The question is which of 11 point defects in crystals that contain oxygen has a change in volume per atom of 1.10 %, within 0.20 %. The change in volume per atom is calculated for one candidate at a time with PBE in Quantum ESPRESSO 7.5. Values of the distance to the site's neighbours are available for every candidate from prior calculations. They are given in the table.

```
candidate  crystal structure                                                             defect  mean distance to neighbours (Å)
Hf3TiO8                P-43m                                         Ta-doped, cell of 48 atoms                           1.8959
Cu2O                   Pn-3m                                         Pb-doped, cell of 24 atoms                           2.4124
W3MoO12                 P4mm                                         Ta-doped, cell of 32 atoms                           1.9381
LaTaO4                P2_1/c                                         Zr-doped, cell of 24 atoms                           2.1060
HfSiO4                  Cmmm                                                             25% Cl                           2.6571
NaCoO2                  R-3m                                                           7.14% Cl                           2.2311
Ti3NiO6                   R3                                         Co-doped, cell of 40 atoms                           2.1139
ZrTiPb2O6               P4mm                                         Bi-doped, cell of 40 atoms                           2.2969
MgZnO2                   R3m  P-doped, +3% biaxial strain in the (0001) plane, cell of 28 atoms                           2.3951
HfTiGe2O8              I-4m2                                         Ga-doped, cell of 24 atoms                           1.8573
SiO2                  P6_322                                          B-doped, cell of 36 atoms                           1.4602
```

The selection relies on a trend found earlier for point defects in crystals that contain oxygen: a larger distance to the site's neighbours mostly accompanies a larger change in volume per atom. Ta-doped W3MoO12 is calculated first and gives 0.78 %. The result falls short of the target. The next candidate is therefore Zr-doped LaTaO4, whose distance to the site's neighbours is larger at 2.1060 Å. Its result is 1.19 %. At 1.19 %, the value for Zr-doped LaTaO4 lies within the tolerance, which concludes the search after two runs.